A screen of crystals of four elements for a given band gap

This record asks which of 10 crystals of four elements has a band gap of 3.8 eV, to within 0.2 eV. The band gap is calculated for one candidate at a time with evGW@r2SCAN in VASP. The calculations use structures previously relaxed with a different method, r2SCAN. The table below gives the known mean atomic mass for every candidate.

| candidate | mean atomic mass (u) |
|---|---|
| CdHgSeS (Pmm2) | 106.0 |
| Ba2ZrTiO6 (P4mm) | 51.0 |
| CuBC4N4 (P-43m) | 17.8 |
| TlCu2BSe4 (I-4) | 82.3 |
| Na2TaNbO6 (R3) | 41.6 |
| Mg2GeSnO6 (R3) | 33.6 |
| Ba2TaFeO6 (Fm-3m) | 60.7 |
| Ba2TiSnO6 (P4mm) | 53.7 |
| TaNbH2O6 (R3) | 37.2 |
| CdCu2SiS4 (I-4) | 49.5 |

Earlier work on crystals of four elements suggests that their mean atomic masses and band gaps mostly move in opposite directions, a higher mean atomic mass going with a smaller band gap. That guided the selection here.

1. First candidate: Ba2TiSnO6, 5.2 eV.
2. With the result too high, the next choice is Ba2TaFeO6, which has a higher mean atomic mass (60.7 u). The calculation gives 3.8 eV.

The result lies within the tolerance, which makes this the crystal being looked for.